Which of these 15 crystals that contain tin has a band gap of 0.5 eV, within 0.1 eV? The band gap is calculated with PBEsol in VASP 6.6.1, one candidate at a time. Here is the mean nearest-neighbour distance for each candidate, taken from earlier calculations.

\begin{tabular}{lrr}
\hline
candidate & structure & mean nearest-neighbour distance (Å) \\
\hline
La2ZnSnO6 & Fm-3m & 2.1605 \\
PtSi5SnC5 & P3m1 & 1.9309 \\
Si6Ge3Sn3N16 & P1 & 1.7725 \\
Ag2Au3Sn & C2/m & 2.8323 \\
Ge4SnTe4Se & Cm & 2.7972 \\
TiSn3O8 & C2/m & 2.0014 \\
TaAlSn2O6 & Fm-3m & 2.0861 \\
Ge2SnSe3 & P4/mmm & 2.7994 \\
Ca6SiSnO2 & P4/mmm & 2.5529 \\
Ce3Sn & Cu3Au type & 3.3108 \\
Zn3Pt3Sn2 & Pmm2 & 2.6408 \\
BeSnS2 & P3m1 & 2.2671 \\
Zn3CuSn2 & Pmm2 & 2.5783 \\
Sn2Pb4Sb2O13 & Imm2 & 2.0795 \\
SnSiO4 & Ima2 & 1.7223 \\
\hline
\end{tabular}

Since earlier results for crystals that contain tin show a larger mean nearest-neighbour distance mostly going with a smaller band gap, the search follows that pattern when choosing candidates. First up is Si6Ge3Sn3N16. Its band gap comes out at 2.6 eV. The result is above the target, so the next candidate should have a larger mean nearest-neighbour distance. Ge4SnTe4Se, with 2.7972 Å, comes out at 0.3 eV. The last two results, joined by a straight line, point to a mean nearest-neighbour distance near 2.7081 Å. Of the remaining crystals, Zn3Pt3Sn2 fits best (2.6408 Å). Its result is 0.0 eV. The rule of thumb fails for Zn3Pt3Sn2, whose result is further from the target. So the mean nearest-neighbour distance alone isn't enough, and the search continues. Since that is too low, we pick Ca6SiSnO2, whose mean nearest-neighbour distance is smaller at 2.5529 Å. Its result is 0.0 eV. That is too low, so next comes a crystal with a smaller mean nearest-neighbour distance: BeSnS2, at 2.2671 Å. It gives 0.6 eV. This is the crystal the search was after, found after five runs.